The goal is an entropy at 298 K of 5.46 J/(K·mol of atoms), within 1.00 J/(K·mol of atoms), among 10 crystals of three elements. We calculate candidates one by one with PET-OMAD-S in UPET.

For each candidate we already know the mean atomic mass, as listed below.

| candidate | mean atomic mass (u) |
|---|---|
| ZnCdO2 (R3m) | 52 |
| In2BP3 (I-4m2) | 56 |
| Hf3AlB8 (P6/mmm) | 54 |
| GaAgO2 (R-3m) | 52 |
| Rb6TeSe2 (Immm) | 89 |
| LiZnAs (half-Heusler) | 49 |
| Li2AuSn (F-43m) | 82 |
| KZnAs (P6_3/mmc) | 60 |
| BaAgAs (P-6m2) | 107 |
| B3PN2 (I-4m2) | 15 |

For crystals of three elements, earlier results link a higher mean atomic mass to a higher entropy at 298 K in most cases, and we pick candidates accordingly.

First comes BaAgAs, with a result of 45.45 J/(K·mol of atoms).

Since the value is too high, we try LiZnAs, which has a lower mean atomic mass (49 u). It gives 30.06 J/(K·mol of atoms).

We need a lower result, so we take B3PN2, with a lower mean atomic mass of 15 u. The calculation gives 6.05 J/(K·mol of atoms).

So this crystal is the one we look for, found after three runs.